The band gap of SiC (zinc blende) as a function of thickness of a hydrogen-capped film with (110) faces: search for the target value

For SiC (zinc blende), the thickness of a hydrogen-capped film with (110) faces giving a band gap of 1.550 eV within 0.050 eV is located with PBEsol calculations in VASP. Calculations can be carried out only at 6.2, 10.8, 15.4 and 20 Å.

Starting at 10.8 Å, the result is 1.675 eV.

This is too high, and the direction is not yet known, so a second run is made at 15.4 Å. It gives 1.554 eV. The target of 1.550 eV is thus met within the tolerance, and the search is concluded after two runs.